In this example, runs with PBE in GPAW 26.7.0 are made at different settings of share of Ge replaced by Si until the density of Ge (R-3) lies within 0.20 g/cm³ of 4.21 g/cm³. Only the settings 0, 12.5, 50, 87.5 and 100 % can be computed.

Starting at 100 %, the calculation gives 2.55 g/cm³.

Since the first run sat at the end of the available range and fell short of the target, the remaining candidates all lie on one side. 50 % is taken next and yields 4.21 g/cm³. This meets the target: at 50 %, the value is 4.21 g/cm³. The search took two runs.